### Crystals that contain nickel screened by Fermi velocity

We seek, among 9 crystals that contain nickel, one whose Fermi velocity is 3.482 ×10⁵ m/s within 0.200 ×10⁵ m/s, calculating the Fermi velocity of one candidate at a time with SCAN+rVV10 in VASP. Values of mean nearest-neighbour distance from earlier calculations are as follows.

\begin{tabular}{lr}
\hline
candidate & mean nearest-neighbour distance (Å) \\
\hline
FeNiPd2 (P2/m) & 2.60 \\
FeNiPt2 (P2/m) & 2.60 \\
NiRh2 (Immm) & 2.56 \\
FeNi (P4/mmm) & 2.49 \\
NiAuSnSb (P3m1) & 2.62 \\
InNiAuSn (P3m1) & 2.60 \\
NiO (CsCl type) & 2.23 \\
FeCo2Ni (P2/m) & 2.45 \\
NiAuPdSn (P3m1) & 2.51 \\
\hline
\end{tabular}

For crystals that contain nickel, earlier results indicate that mean nearest-neighbour distance and Fermi velocity mostly rise together: a larger mean nearest-neighbour distance usually means a higher Fermi velocity. The next candidate is picked on this basis.

Starting with InNiAuSn, the Fermi velocity comes out as 8.403 ×10⁵ m/s. Above the target, so the choice moves to a smaller mean nearest-neighbour distance. NiO (2.23 Å) gives 2.099 ×10⁵ m/s. The result falls short of the target. Next: FeCo2Ni, whose mean nearest-neighbour distance is larger (2.45 Å). Result: 3.589 ×10⁵ m/s. The result matches the target 3.482 ×10⁵ m/s, so this is the crystal looked for. The search stops after three runs.